Among 13 crystals of four elements, a crystal with an elastic constant C33 of 86.08 GPa, within 20.00 GPa, is sought. The candidates are calculated individually with PET-OMat-S in UPET 0.3.1.

Previous calculations give the following volumes per atom for the candidates.

```
candidate           volume per atom (Å³)
MgCu2GeTe4 (I-4)                   29.21
Co2Pd2RuSi5 (P4mm)                 12.53
Al3NiRhIr (P4mm)                   13.11
CrWMo2N4 (P3m1)                     9.68
HfV2SiO8 (I-4)                      9.98
CsYHf2O6 (P4/mmm)                  14.12
Ta2Nb2WGe5 (R-3m)                  18.11
Ti2NiRuSi2 (R-3m)                  15.54
InCo6BiN2 (P4/mmm)                 11.94
TaMoSi3Ge (P4mm)                   14.58
Ti2VC2N (I4mm)                      9.62
SrTiNi2Bi2 (R3m)                   23.07
Ga3In2As4P (I-4m2)                 25.48
```

Previous calculations on crystals of four elements show that a lower elastic constant C33 is mostly found together with a larger volume per atom. The next candidate is chosen with this in mind.

The first result, for Ta2Nb2WGe5, is 145.95 GPa. The last value being too high, SrTiNi2Bi2 follows, with a larger volume per atom of 23.07 Å³. It returns 75.96 GPa. With this result inside the tolerance, the crystal is identified and the search stops.